Here the target is a shear modulus of 113 GPa, within 1 GPa. There are 13 crystals of space group R-3m that contain bismuth to choose from. We work through them one at a time with PET-OMAD-S in UPET 0.3.1. Below is the volume per atom for each candidate. These values come from earlier calculations.

| candidate | volume per atom (Å³) |
|---|---|
| RbBiS2 | 27.987 |
| MgHfBi2 | 26.568 |
| B6Bi | 10.577 |
| CsBiS2 | 29.569 |
| CsBiTe2 | 39.840 |
| Bi4Se3 | 29.554 |
| Bi4S3 | 27.347 |
| Ca4Au2PbBi | 26.070 |
| CsBiSe2 | 33.038 |
| Ca4Cu2PbBi | 25.336 |
| Bi4Te3 | 33.575 |
| AlInBi2 | 27.657 |
| GeBiTe2 | 28.692 |

We use a rule from earlier results for crystals of space group R-3m that contain bismuth. A larger volume per atom usually comes with a lower shear modulus. This guides the choice. Start with AlInBi2. The calculated shear modulus is 16 GPa. Too low. The next candidate should have a smaller volume per atom. We take B6Bi (10.577 Å³), which gives 113 GPa. That matches 113 GPa. The search ends after two runs.